A target maximum zone-centre phonon frequency without LO shift among crystals of space group P3m1

Using UPET 0.3.1 with PET-OMAD-S, the workflow calculates the maximum zone-centre phonon frequency without LO shift of 9 crystals of space group P3m1 one by one until it finds a value of 292.36 cm⁻¹, within 20.00 cm⁻¹.

The table below lists the volume per atom of each candidate, as known from earlier calculations.

```
candidate   volume per atom (Å³)
AlSbPN                     18.97
Mg2CdAsP                   20.43
Al2InAsP2                  22.79
SrMgCuSb2                  26.67
Ta2NbSi3C6                 12.21
Ta2WMo2C5                  10.64
ScInAsN                    20.05
AlBSbP                     19.19
Be3Cd3Se5S                 21.69
```

Since, among crystals of space group P3m1, the maximum zone-centre phonon frequency without LO shift has mostly been lower where the volume per atom is larger, the workflow takes this into account when choosing the next candidate.

For Ta2WMo2C5, the first crystal calculated, the maximum zone-centre phonon frequency without LO shift is 718.16 cm⁻¹.

This is too high, so the next candidate should have a larger volume per atom. The choice is Be3Cd3Se5S, whose volume per atom is 21.69 Å³, and it gives 586.28 cm⁻¹.

With the last result too high, SrMgCuSb2 is chosen next for its larger volume per atom of 26.67 Å³. Its calculation gives 273.17 cm⁻¹.

This crystal is therefore the one the search was looking for, and the search ends after three runs.